AlInSbAs (R3m): the share of As replaced by P required for a given mean nearest-neighbour distance

It was to be found at which share of As replaced by P the mean nearest-neighbour distance of AlInSbAs (R3m) comes to 2.5878 Å, within 0.0040 Å. For this, calculations were run with PBE in VASP 6.6.1. Only 0, 25, 50, 75 and 100 % are available as settings for these runs.

First, a run at 100 % was made, giving 2.5096 Å. Since the first run already used an extreme setting and its value came out too low, the search could only continue in one direction. The next run was made at 50 %, which gave 2.5374 Å. This moved toward the target but not far enough, and the next run was made further on, at 0 %. It gave 2.5854 Å. The target of 2.5878 Å is met within the tolerance, so no further runs were needed.